We look for the biaxial strain in the (001) plane that brings the density of Cr3Rh (Pm-3n) to 8.992 g/cm³, within 0.010 g/cm³, using r2SCAN calculations in the unnamed plane-wave code. Only the settings -1, -0.5, 0, +0.5 and +1 % are available for calculation.

The first run, at 0 %, gives 8.873 g/cm³. The current value is too low. It is known that stretching a crystal usually lowers its density, so the search shifts to -1 % and finds 8.986 g/cm³. That is within the tolerance, so the search stops here.